**On the biaxial strain in the plane normal to [001] needed for a given volume per atom in BN (P6_3/mmc)**

For BN (P6_3/mmc), the aim is a volume per atom of 9.00 Å³, within 0.01 Å³, and the biaxial strain in the plane normal to [001] needed for it is sought through calculations with PBE+D3(BJ) in the unnamed plane-wave code. Runs could be performed at 0, +0.69, +1.13 and +1.16 % and at no other settings.

The search begins at +0.69 %, which gives 9.12 Å³.

Here the value was too high, and stretching a crystal usually gives it more volume. The next setting chosen on that basis was 0 %, giving 9.00 Å³. That result is within the tolerance, and no further runs were needed.